Using pressure to steer HfNb7C2N6 (Pmm2) toward a chosen lattice parameter c

At which pressure does the lattice parameter c of HfNb7C2N6 (Pmm2) reach 8.956 Å, within 0.007 Å? We answer this with PBE calculations in VASP. We can only run the calculations at 0, 5, 10 and 15 GPa.

We start at 0 GPa and get 9.013 Å.

Because pressure usually shortens the lattice parameters and the current value is too high, the next setting to try is 10 GPa. This yields 8.910 Å.

A straight line through the last two runs reaches the target at about 5.5 GPa. The nearest available setting is 5 GPa, which gives 8.960 Å.

With 8.960 Å at 5 GPa, the target is met. In total we needed three runs.